# Protocol: selecting one of the crystals that contain hydrogen by its longitudinal speed of sound

I want to find, among 12 crystals that contain hydrogen, one with a longitudinal speed of sound of 2.3 km/s, within 0.1 km/s. I compute the candidates one after another with PBEsol in VASP 6.6.1.

The table lists the known mean atomic mass of each candidate.

```
candidate         structure  mean atomic mass (u)
RbH               rock salt                 43.24
LiAgH2                 R-3m                 29.21
K4H3I                 Pm-3m                 35.79
Rb2PtH6               Fm-3m                 41.34
SrCaOsH6              F-43m                 36.00
KH                rock salt                 20.05
SrSbH                   R3m                 70.13
AlHO2                Pmn2_1                 15.00
SrMgFeH6              F-43m                 19.31
K2HI                 P4/mmm                 51.53
CsH               rock salt                 66.96
KMnH3      cubic perovskite                 19.41
```

In earlier results for crystals that contain hydrogen, the ones with a higher mean atomic mass have mostly shown a lower longitudinal speed of sound. This guides which candidate I try next.

1. I start with K4H3I. Its longitudinal speed of sound comes out as 3.6 km/s.
2. Since the result exceeds the target, I choose RbH, with a higher mean atomic mass of 43.24 u. It yields 3.0 km/s.
3. Drawing a straight line through the last two results gives a mean atomic mass of about 51.93 u for the target. Of those left, K2HI is closest, at 51.53 u. The result is 3.1 km/s.
4. With K2HI, the value moved away from the target. This shows that the mean atomic mass is not the only thing that counts. I continue. With the result above the target, I go to a higher mean atomic mass and calculate CsH (66.96 u). It gives 2.4 km/s.

This crystal is the one I was looking for, so the search ends here.